Which of these 11 crystals that contain carbon comes to a density of 5.205 g/cm³ within 0.300 g/cm³? Candidates are taken one at a time, with LDA calculations in ABINIT.

Known values of mean atomic mass for all candidates:

```
candidate             mean atomic mass (u)
LiGaC (half-Heusler)                  29.6
ZrMoC2 (P-6m2)                        52.8
Zr2PC (R-3m)                          56.4
Ti2TaC2N (P-3m1)                      52.5
Li4Al3GaC4 (P-43m)                    18.9
TiTaC2 (P4/mmm)                       63.2
MoC (WC type)                         54.0
Si3C5 (P-43m)                         18.0
ZrTaC2 (R-3m)                         74.0
Ta2C (CdI2 type)                     124.6
VC (P6_3/mmc)                         31.5
```

Earlier results for crystals that contain carbon show that those with a higher mean atomic mass mostly have a higher density, which guides the choice here. A first run on Zr2PC returns a density of 6.247 g/cm³. Above target, hence a candidate with a lower mean atomic mass: Ti2TaC2N, with 52.5 u, giving 8.841 g/cm³. Against expectation, Ti2TaC2N lands further from the target. Mean atomic mass is evidently not the only factor, and the search continues. Since that is too high, Li4Al3GaC4 is run next for its lower mean atomic mass (18.9 u). It gives 3.309 g/cm³. By a linear estimate the target sits at a mean atomic mass of about 30.4 u, so the next candidate is LiGaC, with 29.6 u, the nearest of those left. Result: 5.092 g/cm³. That is the one. Four runs in all.